# Cr2AlB2 (Cmmm): the in-plane stress as a function of the biaxial strain in the (100) plane

At which biaxial strain in the (100) plane does the in-plane stress of Cr2AlB2 (Cmmm) reach 5.0 GPa, within 0.5 GPa? Calculations with PBEsol in SIESTA are used to find out. Calculations are available only at -1, -0.5, +0.5 and +1 %.

The first run, at +0.5 %, gives 2.5 GPa.

The current result is too low, and more stretching needs more tensile stress. This points to +1 % as the next setting. The run there gives 5.0 GPa.

With the target at 5.0 GPa, the result falls within the tolerance. The search therefore stops.